**Finding the biaxial strain in the (001) plane that gives ScTaO4 (P2/c) a chosen band gap**

Which biaxial strain in the (001) plane gives ScTaO4 (P2/c) a band gap of 4.145 eV, within 0.007 eV? We answer this with PBE calculations in GPAW 26.7.0. All structures here are relaxed beforehand with PBEsol. We treat the settings as a discrete list: -4.5, -3, -1.5 and 0 %. A run at any value outside this list is not possible.

We begin at 0 %, which gives 4.177 eV. Our first choice is the setting at one end of the range, and the result is too high. Only one side is left to search. We continue with -3 %, which gives 4.147 eV. The result matches 4.145 eV within the tolerance, which ends the search.